Calculations with HSE06@PBE in GPAW 26.7.0 were used to determine the strain along [010] under uniaxial stress for which Ba2SI2 (Ibam) reaches a minimum direct gap of 3.764 eV, within 0.010 eV. The geometries used here come from earlier relaxations with PBE. The available runs are restricted to -3, -1.5, 0, +1.5 and +3 %, and intermediate settings were not computed.

The first run, at 0 %, gives 3.695 eV. The value is below the target, but a single run gives no direction, so we tried +1.5 % next and obtained 3.639 eV.

By a linear estimate from the last two results the target lies near -1.8 %, so the next run was at -1.5 %, the closest available, giving 3.761 eV. With this the target of 3.764 eV is met within the tolerance, and the search is complete.